At which biaxial strain in the (001) plane does the density of CsAgF3 (I4/mcm) reach 4.98 g/cm³, to within 0.02 g/cm³? Calculations with MACE-MPA-0 in MACE 0.3.16 are used to find out. Only the settings 0, +1.5, +3 and +4.5 % are available for calculation.

A first calculation at 0 % yields 5.32 g/cm³.

The value so far is too high. Since stretching a crystal usually lowers its density, the next setting to try is +3 %, which gives 5.10 g/cm³.

A straight line through the last two runs reaches the target at about +4.6 %. The nearest available setting is +4.5 %, which gives 4.98 g/cm³.

This is within the tolerance of the target, and the search is complete.